We sought the pressure at which the band gap of H11C23S2O2F5 (P-1) reaches 1.575 eV, within 0.004 eV. The band gap was calculated with MS0 in VASP. All structures were first relaxed with rVV10. Only 0, 0.5, 1, 1.5 and 2 GPa are available as settings for the runs.

At 0 GPa, the result is 1.683 eV. An extreme setting was tried first. It gave a value that was too high, which left settings on one side only. The second run, with 1 GPa, gave 1.612 eV. A straight line through the last two runs points to about 1.52 GPa. The run at 1.5 GPa, the nearest setting, gives 1.577 eV. This is within the tolerance, and the search ends.